Which of 8 sheets that contain bismuth has an electron affinity of 4.480 eV, within 0.020 eV? The electron affinity is calculated for one candidate at a time, with WC in Quantum ESPRESSO. The calculations used structures relaxed beforehand with r2SCAN. The band gap of every candidate is known from earlier calculations. It is listed in the following table.

| candidate | band gap (eV) |
|---|---|
| BiSbTe3 | 0.68 |
| PbBi2Te4 | 0.95 |
| CdBi2Te4 | 0.76 |
| MnBi2Te4 | 0.71 |
| Ge2Bi2S5 | 0.66 |
| BiSbSe3 | 0.56 |
| Bi2Sb2Te3Se3 | 0.36 |
| BiSb3Te3Se3 | 0.48 |

The search was guided by earlier results for sheets that contain bismuth. In these, the electron affinity is mostly smaller where the band gap is larger.

The first calculation, for CdBi2Te4, gives 4.510 eV. The result is above the target. So the next candidate has a larger band gap: PbBi2Te4, at 0.95 eV. It gives 4.486 eV. This is the crystal that was looked for. No further crystals were checked.